Suppose we need the volume per atom of VS2 (Pa-3) to be 15.869 Å³, within 0.040 Å³. Calculations with CHGNet 0.3.0 in the chgnet package tell us which biaxial strain in the (001) plane achieves this. Calculations are available only at the following settings: -2, -1, 0, +1 and +2 %.

The first run, at 0 %, gives 16.164 Å³. With the result too high, we can rely on a simple physical fact: stretching a crystal usually gives it more volume. The setting that this suggests next is -1 %, and it gives 15.871 Å³. That is close enough to the target of 15.869 Å³, and the search stops.